### Searching among crystals that contain potassium for a given effective electron mass

Here we search 10 crystals that contain potassium for an effective electron mass of 0.149 mₑ, allowing 0.010 mₑ either way. Every calculation is a WC run in FLEUR MaX-R8.1, made for one candidate before moving on. It should be borne in mind that the atomic positions and cell shapes come from a prior relaxation with PBE.

The table below gives the minimum direct gap of each candidate, taken from earlier calculations.

\begin{tabular}{lrr}
\hline
candidate & structure & minimum direct gap (eV) \\
\hline
K8Te3Se & Pm-3m & 2.042 \\
K4SnS4 & P-43m & 1.859 \\
KYF4 & R-3m & 7.199 \\
K8SeO3 & Pm-3m & 1.384 \\
CsKICl & R3m & 3.790 \\
K2LiSb & Cmcm & 0.922 \\
KBH4 & F-43m & 6.359 \\
K2CuSb & Cmcm & 1.245 \\
K2NaCl3 & I4/mmm & 4.817 \\
K2AgSb & Cmcm & 1.338 \\
\hline
\end{tabular}

Among crystals that contain potassium, a larger minimum direct gap has mostly gone with a larger effective electron mass in earlier results, and this guides which candidate to try. We begin with CsKICl, and its effective electron mass is found to be 0.386 mₑ. That is too high, so we turn to a crystal with a smaller minimum direct gap: K2LiSb, whose minimum direct gap is 0.922 eV. It gives 0.152 mₑ. This is the crystal that meets the target of 0.149 mₑ, and we stop after two runs.